Target: a mean nearest-neighbour distance of 1.9598 Å for InAlN2 (P3m1), within 0.0008 Å. The setting varied is share of In replaced by Sc, and the mean nearest-neighbour distance is calculated with optB88-vdW using SIESTA. Runs are available only at 0, 33.3, 66.7 and 100 %.

The first run, at 33.3 %, gives 1.9698 Å. Too high. With only one point the direction is unclear, so 66.7 % was tried next, giving 1.9648 Å.

Not far enough yet. At 100 %, one step further, the result is 1.9603 Å. The result meets the target (1.9598 Å) within tolerance. Search complete.